Calculations with HSE06@PBE in GPAW are used, one candidate at a time, to find which of 14 crystals that contain arsenic has a band gap of 1.54 eV to within 0.07 eV. All calculations start from structures relaxed earlier with PBEsol.

The following table gives the known mean atomic mass of every candidate.

| candidate | structure | mean atomic mass (u) |
|---|---|---|
| NaSnAs | P6_3mc | 72.21 |
| Mg3AsP | Pmm2 | 35.76 |
| Al4SbAsP2 | I-4 | 45.82 |
| Na6AsPSe4S4 | P1 | 43.00 |
| Ga3SbAs2 | Cc | 80.13 |
| Al3In2Sb2As3 | Cm | 77.89 |
| NaLiAsPN4 | I-4 | 23.98 |
| Ca6As3BrCl2 | P31m | 51.34 |
| LiAsSe2 | C2/m | 59.95 |
| Al5GaAs6 | Cm | 54.51 |
| Al2GaBAs4 | Cm | 54.27 |
| K2GeAs2 | Ibam | 60.13 |
| NaCaAs | P4/nmm | 46.00 |
| Al2Ga4SbAs5 | Cm | 69.10 |

Among crystals that contain arsenic, a higher mean atomic mass has mostly gone with a smaller band gap in earlier results, and the choice of candidates follows this. A first calculation for Na6AsPSe4S4 yields 1.96 eV. With the value too high, NaCaAs follows, having a higher mean atomic mass of 46.00 u. It gives 1.68 eV. Too high a result points to a higher mean atomic mass, and Ca6As3BrCl2, at 51.34 u, is calculated next, yielding 2.39 eV. With Ca6As3BrCl2, the result departs from the target rather than approaching it, so mean atomic mass does not account for everything. The search proceeds. Since the value is too high, a crystal with a higher mean atomic mass is chosen next. This is K2GeAs2, with 60.13 u, and it gives 1.53 eV. Since the result is close enough to the target of 1.54 eV, this is the crystal sought, found after four runs.